Using VASP with r2SCAN, I determine which of 11 crystals that contain lead has a shear modulus of 17.8 GPa, to within 3.0 GPa, by calculating one candidate after another.

The table below lists the volume per atom of each candidate, taken from earlier calculations.

| candidate | structure | volume per atom (Å³) |
|---|---|---|
| RhPb | P6/mmm | 21.038 |
| Si7Pb | Pm | 22.066 |
| CdPb2Te3 | P-3m1 | 32.534 |
| ThPb3 | Cu3Au type | 29.354 |
| Ba2ZrPbO6 | P4/mmm | 15.363 |
| TiPbBi2O6 | R3 | 14.940 |
| PbO | rock salt | 17.770 |
| Cd3PbTe4 | P-43m | 38.367 |
| Ca3PbF8 | Pm-3m | 14.449 |
| CaGe2PbO6 | Fm-3m | 10.937 |
| SrPbO3 | Imma | 14.925 |

Among crystals that contain lead, a larger volume per atom has mostly gone with a lower shear modulus in earlier results. I let this guide my choice.

I begin with Ca3PbF8 and obtain a shear modulus of 37.5 GPa. The value is above the target. I move to PbO, whose volume per atom is larger (17.770 Å³), and obtain 40.6 GPa. With PbO, the value moved away from the target. This shows that the volume per atom is not the only thing that counts. I continue. Since the result exceeds the target, I choose RhPb, with a larger volume per atom of 21.038 Å³. It yields 55.6 GPa. The result for RhPb went against the expected direction, so the volume per atom is not all that matters. I carry on with the search. With the result above the target, I go to a larger volume per atom and calculate CdPb2Te3 (32.534 Å³). It gives 18.1 GPa. That matches the target of 17.8 GPa within the tolerance, and I stop after four runs.